## Finding a crystal with a chosen c-axis lattice thermal conductivity at 300 K among crystals of three elements

Calculations with PBEsol in GPAW are used to find which of 10 crystals of three elements reaches a c-axis lattice thermal conductivity at 300 K of 7.46 W/(m K), within 1.00 W/(m K). We go through the candidates one by one. Earlier calculations provide a useful starting point. The table lists the Debye temperature of every candidate.

```
candidate,elastic Debye temperature (K)
In2BP3 (I-4m2),364.17
NaLiTe (P4/nmm),232.72
CaMgS2 (P4/mmm),502.82
CsLaSe2 (R-3m),195.09
LuBO3 (R-3c),460.36
RbBiSe2 (R-3m),191.42
GaAlAs2 (P3m1),346.04
CsLiSe (P4/nmm),188.42
B2SbAs (P-4m2),552.87
Sr2PCl (R-3m),264.94
```

A trend from earlier results guides the choice. Among crystals of three elements, those whose Debye temperature is higher mostly have a c-axis lattice thermal conductivity at 300 K that is higher.

The first candidate is CsLiSe, which gives 0.75 W/(m K).

Too low. To bring the value up, we move to a higher Debye temperature. The next candidate is CsLaSe2 with 195.09 K, and it gives 1.35 W/(m K).

The result falls short of the target. So we look for a higher Debye temperature and take NaLiTe, with 232.72 K. Its result is 2.16 W/(m K).

A straight line through the last two results puts the target at a Debye temperature of about 478.94 K. Of the crystals left, LuBO3 comes nearest, with 460.36 K. It gives 7.54 W/(m K).

That value is near enough to the target, and we stop here with this crystal.